The objective was a density of 5.973 g/cm³ (tolerance 0.006 g/cm³) for AlInO3 (P6_3/mmc), adjusted through the pressure. Runs were done in CP2K with LDA. Runs were restricted to 0, 1.5, 3 and 4.5 GPa.

The search started at 1.5 GPa, which gave 5.934 g/cm³. Because pressure raises the density, and because the value so far was too low, the search continued with 4.5 GPa. This run gave 6.016 g/cm³. By linear estimate from the two latest runs, the target lay near 2.9 GPa. The next run used 3 GPa and gave 5.976 g/cm³. The result met the target of 5.973 g/cm³ within the tolerance, so no further runs were made.

A complete log of the runs, in order of execution, follows.

| pressure (GPa) | density (g/cm³) |
|---|---|
| 1.5 | 5.934 |
| 4.5 | 6.016 |
| 3 | 5.976 |